Tuning the density of Ta3Nb3Si4 (Amm2) by biaxial strain in the (001) plane

This search looks for the biaxial strain in the (001) plane at which Ta3Nb3Si4 (Amm2) has a density of 9.607 g/cm³, within 0.020 g/cm³. Each run uses PBE in GPAW. Runs are available only at -1.6, -0.8, 0, +0.8 and +1.6 %.

The search starts at −0.8 %. The result is 9.814 g/cm³. The last result was too high. The next setting was chosen on the side indicated by a known effect. That effect is that stretching a crystal usually lowers its density. With +0.8 %, the value is 9.618 g/cm³. This is within the tolerance of the target, so the search stops.